Searching among films that contain sulfur for a chosen electron affinity

Calculations with PBEsol in GPAW, made one candidate at a time, are used to find which of 13 films that contain sulfur reaches an electron affinity of 4.14 eV, within 0.06 eV. Previous calculations supply the mean nearest-neighbour distance of all the candidates, gathered in the table below.

```
candidate,crystal structure,film,mean nearest-neighbour distance (Å)
PbS(001),rock salt,8.9 Å,2.8506
MgCdTeS(11-20),R3m,6.5 Å,2.5041
GeS2(110),I-42d,5.9 Å,2.1407
MgS(001),rock salt,7.8 Å,2.5439
CaS(001),rock salt,14.1 Å,2.7961
ZnCd2Te2S(11-20),P3m1,6.5 Å,2.5359
ZrS2(100),Pca2_1,12.8 Å,2.4611
GePbSeS(110),Pmn2_1,7.6 Å,2.6077
Si2P2S(010),Cmc2_1,6.3 Å,2.2077
BaSeS(010),Cc,7.2 Å,2.5567
Zn4Se3S(10-10),–,"14 Å, S at the surface",2.3600
LiGaS2(100),Pna2_1,13.1 Å,2.2780
Al2CS(11-20),R3m,6.8 Å,1.9461
```

Among films that contain sulfur, a larger mean nearest-neighbour distance has usually gone together with a smaller electron affinity. That pattern steers the search.

1. The search opens with BaSeS(010), and the result is 2.65 eV.
2. To bring the value up, the next choice has a smaller mean nearest-neighbour distance: Al2CS(11-20), at 1.9461 Å, giving 4.10 eV.

With that result, the search has found its crystal, after two runs.